## Matching a chosen band gap within crystals of space group Cm

Aim: find among 10 crystals of space group Cm one whose band gap is 3.540 eV, within 0.090 eV. Candidates are run one by one with LDA in GPAW. These runs used structures relaxed previously with PBE.

Below, for each candidate, is its mean atomic mass, which is known beforehand.

| candidate | mean atomic mass (u) |
|---|---|
| Sc3AlO6 | 25.78 |
| GaInN2 | 53.14 |
| Si7Ge4Sn3 | 60.23 |
| Ga5InN6 | 45.62 |
| Zr2HfTiN4 | 58.10 |
| ZnCd4HgS6 | 75.66 |
| TaNbCN | 74.97 |
| ZnCdSeS | 72.21 |
| Sb4P3Cl3 | 68.63 |
| YAlGaN3 | 37.94 |

Earlier results for crystals of space group Cm show that those with a higher mean atomic mass mostly have a smaller band gap, which guides the choice here.

A first run on Ga5InN6 returns a band gap of 1.165 eV. Too low. Moving to a lower mean atomic mass, we try Sc3AlO6 (25.78 u), which gives 3.582 eV. This is the crystal we were looking for, so the search stops here.